Candidate selection for a required mean nearest-neighbour distance among crystals that contain arsenic

Which of 12 crystals that contain arsenic has a mean nearest-neighbour distance of 2.548 Å, within 0.020 Å? Candidates are calculated one by one, using PBEsol in VASP.

Each candidate's mean atomic mass is known in advance, as shown here.

| candidate | structure | mean atomic mass (u) |
|---|---|---|
| Co2Ni2AsP3 | Pmm2 | 50.4 |
| FeNiAs | P-62m | 63.2 |
| Sr2AsI | R-3m | 94.3 |
| CrOsSb3As | Pm | 113.7 |
| Nb2AsP | Cm | 72.9 |
| Ga3SbAs3P | Pm | 73.3 |
| BaLiAs | P-6m2 | 73.1 |
| Al5BAs6 | Pmm2 | 49.6 |
| Al2In5Sb2As5 | R3m | 89.0 |
| Al4AsN3 | Amm2 | 28.1 |
| Ni2AsP | Amm2 | 55.8 |
| NaMnFeAs2 | Cmme | 56.7 |

The selection draws on earlier results for crystals that contain arsenic, in which a higher mean atomic mass has mostly been accompanied by a larger mean nearest-neighbour distance.

We began with Co2Ni2AsP3, which gives 2.281 Å. Next comes Nb2AsP, chosen for its higher mean atomic mass of 72.9 u because the last result was too low, and it yields 2.546 Å. The result lies within tolerance of the target of 2.548 Å, so the search closes with this crystal.